The aim is to find the pressure at which La2AlFeO6 (Fm-3m) reaches a mean nearest-neighbour distance of 2.0239 Å, to within 0.0010 Å. We use PBEsol+U calculations, run in the unnamed plane-wave code. The settings we can compute are limited to 0, 2.5, 5 and 7.5 GPa.

The starting point is 0 GPa, with a result of 2.0485 Å. So far the result is too high. We know that pressure usually brings the atoms closer together, and that points the search toward 2.5 GPa. The run with 2.5 GPa gave 2.0400 Å.

Drawing a straight line through the last two results puts the target at about 7.2 GPa. We run at 7.5 GPa, the closest setting available, and get 2.0242 Å. With that, the result is within the tolerance and the search is done.